This search asks which strain along [100] under uniaxial stress gives CaGaPt (Pnma) a uniaxial stress of 0.8 GPa, within 0.1 GPa. The calculations are done with PET-OMat-S in UPET. Runs can be done at -2, -1, +1 and +2 %, but not at any setting in between or beyond.

Our starting point is +2 %, which gives 1.5 GPa. The current result is too high. Given that more stretching needs more tensile stress, the setting +1 % is the sensible next step, and it yields 0.8 GPa. This result is close enough, so no further runs are needed.